# Finding the biaxial strain in the (0001) plane that gives InAlN2 (P3m1) a chosen maximum zone-centre phonon frequency without LO shift

At what biaxial strain in the (0001) plane does the maximum zone-centre phonon frequency without LO shift of InAlN2 (P3m1) reach 689.13 cm⁻¹, within 2.00 cm⁻¹? We answer this with calculations using PET-OMat-S in UPET. Only the following settings are available for runs: -2, -1, 0, +1 and +2 %.

The run at 0 % comes first and gives 693.90 cm⁻¹.

Too high, but a single point says nothing about the slope. We therefore run at +1 %, which gives 685.43 cm⁻¹. The available settings 0 % and +1 % are neighbours, and the target of 689.13 cm⁻¹ lies between their results, yet neither result is within the tolerance. The closest of the two is +1 %, with 685.43 cm⁻¹. A straight line between the two results reaches the target at about +0.6 %.